Which share of Te replaced by S brings the lattice parameter a of Bi4Sb2Te9 (single layer) to 4.30 Å, give or take 0.02 Å? The answer comes from PBEsol calculations in the unnamed code. Results are available for 0, 22.2, 66.7, 88.9 and 100 %, and nowhere in between.

Starting at 88.9 % gives a value of 3.99 Å. The value is below the target. With only one run, the direction is not yet known, so 66.7 % is tried next and gives 4.07 Å. Drawing a straight line through the last two results puts the target near 3 %. The closest setting on offer, 0 %, gives 4.30 Å. With the target of 4.30 Å met within the tolerance, the search ends.

In the order in which they were made, the runs described above are as follows.

```
share replaced (%),a (Å)
88.9,3.99
66.7,4.07
0,4.30
```